Which of 11 crystals of three elements has a density of 3.745 g/cm³, within 0.200 g/cm³? Density is calculated one candidate at a time with PET-MAD-S 1.6+D3(BJ) in UPET. Mean atomic mass is known for all candidates and listed here:

\begin{tabular}{lrr}
\hline
candidate & structure & mean atomic mass (u) \\
\hline
Al2CS & R3m & 25 \\
InCuSe2 & I-42d & 84 \\
Bi4TeSe5 & Cm & 136 \\
Ga2SeS & P3m1 & 63 \\
CaMg3Cl8 & C2/m & 33 \\
TiSi2O6 & C2 & 22 \\
SrCaF4 & P4/mmm & 34 \\
Hf3SnO8 & Cmmm & 65 \\
Li2SiO3 & Cmc2\_1 & 15 \\
ZnSiN2 & Pna2\_1 & 30 \\
ScAuCl4 & C2/m & 64 \\
\hline
\end{tabular}

Earlier results for crystals of three elements show that those with a higher mean atomic mass mostly have a higher density. This guides the choice.

The first candidate, Al2CS, gives 2.691 g/cm³. The value lies below the target, and a candidate with a higher mean atomic mass is taken: SrCaF4 (34 u), which gives 3.835 g/cm³. This crystal meets the target of 3.745 g/cm³ within tolerance. Search ends.